At what biaxial strain in the (001) plane does the mean nearest-neighbour distance of Y6ScGaN8 (P2/m) come to 2.3552 Å, within 0.0030 Å? To find out, calculations were run with PBEsol in VASP 6.6.1. Calculations are available only at the settings -3, -1.5, 0, +1.5 and +3 %.

The first run, at 0 %, gives 2.3365 Å.

The value so far is too low. Since stretching a crystal usually moves its atoms apart, the next run used +1.5 %, which gave 2.3541 Å. This is close enough to the target of 2.3552 Å, and the search stops.